We want the biaxial strain in its plane at which CrBi2Te2S2 (single layer) has a film height of 9.81 Å, with a tolerance of 0.04 Å. Each run is a SevenNet-l3i5 calculation in SevenNet. Runs can be done at 0, +1.5, +3 and +4.5 %, and at no other setting.

At 0 %, the first run gives 10.11 Å. The result of the first run, made at the edge of the range of settings, was above the target. This leaves settings on one side only. Of these, +3 % is run next, with the result 9.69 Å. The linear estimate from the last two runs is about +2.1 %. At +1.5 %, the nearest available setting, the result is 9.89 Å. Settings +1.5 % and +3 % bracket the target of 9.81 Å, yet both results lie outside the tolerance, and no setting exists between them. The best available result is therefore 9.89 Å, obtained with +1.5 %. Drawing a straight line between the two results gives about +2.1 % as the point where the target would be reached.